Goal: find one of 11 crystals that contain germanium with a transverse speed of sound of 2.60 km/s, within 0.09 km/s. Candidates are calculated one by one with SevenNet-l3i5 in SevenNet. For all candidates, the mean atomic mass is known in advance:

| candidate | structure | mean atomic mass (u) |
|---|---|---|
| ZrHfSiGeO8 | I-4 | 41.54 |
| Si2GeSn5 | Cm | 90.29 |
| Si3Ge11Sn2 | Pm | 70.04 |
| Zr3Mn3Ir3Si2Ge | Imm2 | 95.33 |
| MgTiGeO5 | Amm2 | 28.10 |
| Si16Ge3C | P1 | 33.96 |
| Si3Ge5Sn2 | I-4m2 | 68.48 |
| ZrHfGe2O8 | Pm | 45.25 |
| Ni2SiGe | P2_1/m | 54.53 |
| Si2GeC | P-4m2 | 35.20 |
| Si4GeC3 | P-43m | 27.63 |

In earlier results for crystals that contain germanium, the mean atomic mass and the transverse speed of sound mostly move in opposite directions. A higher mean atomic mass points to a lower transverse speed of sound. This guides the search.

First we calculate MgTiGeO5. The transverse speed of sound is 4.05 km/s.

Above the target, so we move to a higher mean atomic mass. Si3Ge5Sn2 has 68.48 u and gives 2.39 km/s.

This falls short. The next candidate, Ni2SiGe, has a lower mean atomic mass of 54.53 u. Its result is 2.55 km/s.

This is the crystal the search looked for.